We want to find the pressure at which the density of Ta3WC4 (R-3m) comes to 15.41 g/cm³, to within 0.04 g/cm³, and use PET-OMAD-S calculations in UPET 0.3.1 for this purpose. Runs exist for 0, 5, 10 and 20 GPa and for no other settings, so the question has to be answered on this grid.

The first run, at 0 GPa, gives 14.93 g/cm³. Our current result is too low. We know from physics that pressure raises the density. This points to 10 GPa as the next setting, and the calculation gives 15.38 g/cm³. This is within the tolerance of the target, so the search ends here.